### Biaxial strain in the (001) plane as a control on the effective hole mass of Ga2AsCl (Pmn2_1)

We sought the biaxial strain in the (001) plane at which the effective hole mass of Ga2AsCl (Pmn2_1) reached 0.41 mₑ to within 0.04 mₑ, using PBEsol calculations in VASP. The available runs covered -2, -1, 0, +1 and +2 % and no other settings.

A first run at 0 % gave 0.62 mₑ. Too high, with no direction known from one run: the next run was at +1 % and gave 0.50 mₑ. Following a straight line through the previous two runs to about +1.8 %, we ran at the nearest setting, +2 %, and obtained 0.41 mₑ. It was within the tolerance, so the search stopped there.